### Finding a crystal with a target elastic constant C12 among crystals that contain strontium

Which of 10 crystals that contain strontium has an elastic constant C12 of 150.1 GPa, within 1.0 GPa? We calculate the elastic constant C12 of one candidate at a time with PET-OMAD-S in UPET.

Earlier calculations already give the volume per atom of each candidate, listed below.

```
candidate	structure	volume per atom (Å³)
SrMg2AsP	P4mm	26.618
SrCu2Se2	I4/mmm	19.391
SrZn5	P6/mmm	17.773
BaSrHgP2	P3m1	27.954
SrWS4	I4_1/a	25.068
SrAl2As2	P6_3/mmc	24.352
SrP2C	R-3m	29.763
SrGa4	Fmmm	20.546
SrGa2	P6/mmm	25.020
SrAuO2	P4/mmm	14.763
```

Among crystals that contain strontium, a larger volume per atom mostly goes with a lower elastic constant C12, according to earlier results. The search uses this to pick its next candidate. The search starts with SrAl2As2. Its elastic constant C12 is 32.0 GPa. Since the value lies below the target, we choose SrZn5 for its smaller volume per atom, 17.773 Å³. Its result is 41.5 GPa. The result falls short. The next candidate, SrAuO2, has a smaller volume per atom of 14.763 Å³ and yields 149.6 GPa. This is the crystal the search is after, found after three runs.